Among 13 aluminium-doped crystals that contain germanium, which has a substitution energy of 2.0 eV, within 0.2 eV? To find out, we calculated the substitution energy of one candidate at a time with PBEsol in VASP. From earlier calculations, the change in volume per atom of each candidate is known. We list these values here.

| candidate | crystal structure | defect | change in volume (%) |
|---|---|---|---|
| SiGe5N8 | I-4 | Al-doped, cell of 28 atoms | 0.29 |
| Si2GeSnO8 | P1 | Al-doped, cell of 24 atoms | 3.96 |
| ZrHfGe2O8 | I-4m2 | Al-doped, cell of 36 atoms | −0.10 |
| SiGe | zinc blende | Al-doped, cell of 32 atoms | 0.61 |
| Si3GeO8 | Immm | Al-doped, cell of 36 atoms | 1.18 |
| Si3Ge5 | P-43m | Al-doped, cell of 32 atoms | 0.63 |
| Cu2GeO4 | I4_1/amd | Al-doped, cell of 28 atoms | −0.75 |
| Si3Ge2SnN8 | Pm | Al-doped, cell of 28 atoms | 0.44 |
| SiGe2SnO8 | C2/m | Al-doped, cell of 48 atoms | −1.72 |
| Si2GeN4 | I-42d | Al-doped, cell of 28 atoms | 1.55 |
| Ti3Co3SiGe2 | P-6 | Al-doped, cell of 27 atoms | 0.24 |
| Hf4Co7Ge6 | Im-3m | Al-doped, cell of 34 atoms | 2.19 |
| Li2GePbS4 | I-42m | Al-doped, cell of 32 atoms | −0.30 |

Among aluminium-doped crystals that contain germanium, a larger change in volume per atom mostly goes with a higher substitution energy, according to earlier results. This guides which candidate to try next.

Starting with Al-doped Si2GeSnO8, we obtain a substitution energy of 2.7 eV. Too high a value calls for a smaller change in volume per atom. The next candidate is Al-doped Si2GeN4, at 1.55 %, and it gives 1.2 eV. Fitting a straight line to the last two results gives a change in volume per atom of about 2.84 % for the target. The next candidate is Al-doped Hf4Co7Ge6 (2.19 %), the nearest one remaining, which gives 2.1 eV. With this result, the crystal is identified after three runs.